## Screening nitrogen vacancies in crystals that contain nitrogen by defect formation energy

The search covers 10 nitrogen vacancies in crystals that contain nitrogen. Target: a defect formation energy of 3.8 eV, within 0.1 eV. Each candidate is calculated in turn, with PET-OMat-S in UPET.

Known values of the maximum shift of a host atom, from earlier calculations, are as follows:

| candidate | crystal structure | defect | max. shift of a host atom (Å) |
|---|---|---|---|
| HfMoCN | P3m1 | N vacancy, cell of 35 atoms | 0.03 |
| Sc3InN4 | Fmmm | N vacancy (site 1 of 3), cell of 31 atoms | 0.18 |
| Nb4CN3 | Fmm2 | N vacancy (site 2 of 2), cell of 23 atoms | 0.03 |
| Ge3N4 | P31c | N vacancy (site 4 of 4), cell of 27 atoms | 0.08 |
| Hf3C2N | Immm | N vacancy, cell of 29 atoms | 0.11 |
| Sc4AlInN6 | Cmmm | N vacancy (site 1 of 4), cell of 23 atoms | 0.34 |
| NbMo3CN3 | P3m1 | N vacancy (site 1 of 3), cell of 31 atoms | 0.07 |
| Ti4Cr2CN | P-3m1 | N vacancy, cell of 31 atoms | 0.07 |
| MgSiN2 | I-42d | N vacancy, cell of 31 atoms | 0.03 |
| ZrWN2 | P-6m2 | N vacancy (next to 3 W and 2 Zr), cell of 31 atoms | 0.12 |

The choice is guided by earlier results for nitrogen vacancies in crystals that contain nitrogen. There, a larger maximum shift of a host atom usually means a lower defect formation energy.

First up: the N vacancy in Sc4AlInN6, with a calculated defect formation energy of 1.8 eV.

The result is too low. Next is the N vacancy in Sc3InN4, with a smaller maximum shift of a host atom (0.18 Å). It gives 2.2 eV.

That is too low. The next candidate has a smaller maximum shift of a host atom: the N vacancy in HfMoCN, at 0.03 Å. It gives 3.8 eV.

This crystal meets the target of 3.8 eV. The search stops.